We want the pressure at which the density of TiMoCN (R3m) reaches 7.27 g/cm³, within 0.01 g/cm³, and we find it with PBEsol calculations in Quantum ESPRESSO 7.5. The settings we can actually compute are 0, 3, 6 and 9 GPa, and that is the full list.

At 0 GPa, our first calculation gives 7.21 g/cm³. Right now we are too low. Here the physics helps: pressure raises the density. That points us to 3 GPa, which gives 7.27 g/cm³. At 3 GPa we get 7.27 g/cm³, which meets the target of 7.27 g/cm³, after two runs in all.